Finding the biaxial strain in the (0001) plane that gives In3Sb2As (P3m1) the wanted mean nearest-neighbour distance

At which biaxial strain in the (0001) plane does the mean nearest-neighbour distance of In3Sb2As (P3m1) come to 2.776 Å, within 0.001 Å? Calculations with SevenNet-0 in SevenNet answer this. You may choose from 0, +0.5, +1 and +1.5 %, and no other settings are possible.

A first calculation at 0 % yields 2.771 Å. So far the result is too low, and it is known that stretching a crystal usually moves its atoms apart. The search therefore continues with +0.5 % and obtains 2.776 Å. That is close enough to 2.776 Å to lie within the tolerance, so the search stops after two runs.